# Strain normal to the plane of AlInSbP (R3m) as a function of biaxial strain in the (0001) plane

Calculations with PET-OMat-S in UPET 0.3.1 locate the biaxial strain in the (0001) plane that brings the strain normal to the plane of AlInSbP (R3m) to 0.9 %, within 0.2 %. The runs are restricted to -2.4, -1.2, +1.2 and +2.4 %.

A first calculation at +2.4 % yields −1.4 %. With the current value too low, the search moves to +1.2 %, because a crystal that is stretched in a plane usually gets thinner across it. This setting gives −0.7 %. A straight line through the last two runs reaches the target at about −1.5 %, and the nearest available setting, −1.2 %, gives 0.8 %. The target of 0.9 % is thus met within the tolerance.